Goal: the share of Ga replaced by In where Ga2AsN (P-4m2)'s mean nearest-neighbour distance comes to 2.152 Å, within 0.005 Å. Calculations are done with PBEsol in SIESTA 5.4.2. Runs are possible only at 0, 25, 50, 75 and 100 %.

At 75 %, the first run gives 2.217 Å. This is too high. One run does not show which way to go. So a second run is made at 100 %. It gives 2.343 Å. The value moved away from the target. We turn around and run at 50 %. It gives 2.175 Å.

The direction was right, but the step was too short. So we go on to 25 %. The result is 2.161 Å. The last two runs give a straight line. It reaches the target at about 9 %. We run at 0 %, the nearest setting, and get 2.149 Å. The value lies within the tolerance, so we stop.